Here we search 13 crystals that contain tin for one with a mean nearest-neighbour distance of 2.173 Å, with a tolerance of 0.050 Å. Each step is a PBEsol calculation in VASP 6.6.1 for a single candidate. We already have the mean atomic mass for all the candidates, as listed here.

| candidate | structure | mean atomic mass (u) |
|---|---|---|
| TiSnPb2O6 | Imm2 | 67.7 |
| ZnGe2SnN4 | Cm | 48.2 |
| Si5Ge6Sn | Pm | 57.9 |
| Ge2Sn2Se3S | R-3m | 81.5 |
| CaGe2Sn | P4/mmm | 76.0 |
| BaCa2Sn3O9 | P4/mmm | 47.8 |
| Pd3Sn | Fm-3m | 109.5 |
| Si5Sn3C6 | R3m | 40.6 |
| Sc2ZnSnO6 | P-6m2 | 37.0 |
| Sn2PbTe3 | P-3m1 | 137.9 |
| Si4GeSn2C | Pm | 54.3 |
| Si3Sn2Pb3 | R3m | 117.9 |
| NiCuPdSn | Pmm2 | 86.8 |

For crystals that contain tin, earlier results suggest that a higher mean atomic mass usually goes with a larger mean nearest-neighbour distance. This helps us decide which candidate to try.

Starting with Sc2ZnSnO6, we get a mean nearest-neighbour distance of 2.014 Å. Too low. The next candidate should have a higher mean atomic mass, so we take BaCa2Sn3O9, at 47.8 u, and get 2.186 Å. This lies within the tolerance, so the search ends with this crystal.